Searching crystals that contain nitrogen for a wanted minimum direct gap

Here we search among crystals. There are 9 crystals that contain nitrogen to choose from. We want a minimum direct gap of 1.278 eV (within 0.090 eV). Each calculation uses VASP 6.6.1 with r2SCAN+rVV10 and covers one candidate. The crystal structures were relaxed beforehand, with rev-vdW-DF2.

The mean atomic mass needs no new calculation. Here are the known values for all candidates.

| candidate | mean atomic mass (u) |
|---|---|
| GaB3P2N2 (Cm) | 24.01 |
| YAlB2N4 (P3m1) | 24.19 |
| AlB3N4 (P-6m2) | 14.43 |
| AlB3N4 (C2/m) | 14.43 |
| ScAlB2N4 (P3m1) | 18.70 |
| AlB2N3 (Fmm2) | 15.10 |
| B6AsN5 (P-62m) | 17.48 |
| B2SbN3 (C2/m) | 30.90 |
| GaB3P2N2 (R3m) | 24.01 |

We can use a trend seen in crystals that contain nitrogen. Those with a higher mean atomic mass mostly have a smaller minimum direct gap. Candidate one is YAlB2N4, with a result of 1.159 eV. With the result below the target, the search moved to GaB3P2N2 (Cm), whose mean atomic mass is lower at 24.01 u, and obtained 0.643 eV. GaB3P2N2 (Cm) did not behave as the rule of thumb predicts. Its result lies further from the target. So more than the mean atomic mass is at play. On to the next step. Since the value is too low, a crystal with a lower mean atomic mass is chosen next. This is B6AsN5, with 17.48 u, and it gives 1.217 eV. We have found the crystal we were looking for. The search is over.